### A search among crystals that contain gallium for a given maximum zone-centre phonon frequency without LO shift

Which of 14 crystals that contain gallium has a maximum zone-centre phonon frequency without LO shift of 295 cm⁻¹, within 20 cm⁻¹? The maximum zone-centre phonon frequency without LO shift is calculated with MACE-MPA-0 in MACE 0.3.16, one candidate at a time. Values of mean nearest-neighbour distance for all candidates are available from previous calculations:

| candidate | structure | mean nearest-neighbour distance (Å) |
|---|---|---|
| Ga2InAsP2 | P3m1 | 2.4482 |
| Al2GaCo2 | P3m1 | 2.4253 |
| Ga3As2P | P3m1 | 2.4322 |
| GaInSbAs | P222_1 | 2.6237 |
| Sc3AlGaN5 | R3m | 2.1675 |
| AlGa2As2N | P3m1 | 2.2139 |
| AlGa3PN3 | P3m1 | 2.0015 |
| AlGaIn6S8 | Amm2 | 2.5121 |
| Ga4SnO8 | C2/m | 1.9093 |
| Li2Ga2TeS3 | C2 | 2.3892 |
| YGaO3 | Pnma | 2.0556 |
| Ga3As2P | Cm | 2.4221 |
| ScGa4BN6 | P3m1 | 1.8680 |
| GaIn3As3P | Pmm2 | 2.5873 |

As a guide, earlier data on crystals that contain gallium show that the maximum zone-centre phonon frequency without LO shift is mostly lower for those whose mean nearest-neighbour distance is larger.

1. The search starts with Ga3As2P (Cm), which gives 335 cm⁻¹.
2. Too high. Moving to a larger mean nearest-neighbour distance, the next candidate is Ga2InAsP2 (2.4482 Å), with a result of 350 cm⁻¹.
3. Against the rule of thumb, Ga2InAsP2 moved the result away from the target. The mean nearest-neighbour distance is therefore not the only factor, and the search goes on. Since the value exceeds the target, a crystal with a larger mean nearest-neighbour distance is chosen next. This is AlGaIn6S8, at 2.5121 Å, which gives 407 cm⁻¹.
4. For AlGaIn6S8, the result departed from the target, in contrast to the expected trend. This shows that the mean nearest-neighbour distance alone does not decide the result. The search continues. With the result too high, the search turns to a larger mean nearest-neighbour distance. GaInSbAs, with 2.6237 Å, gives 213 cm⁻¹.
5. Linear estimation from the last two results places the target near a mean nearest-neighbour distance of 2.5765 Å. The closest remaining candidate is GaIn3As3P, at 2.5873 Å, which gives 306 cm⁻¹.

The search ends here, since this crystal meets the target within the tolerance.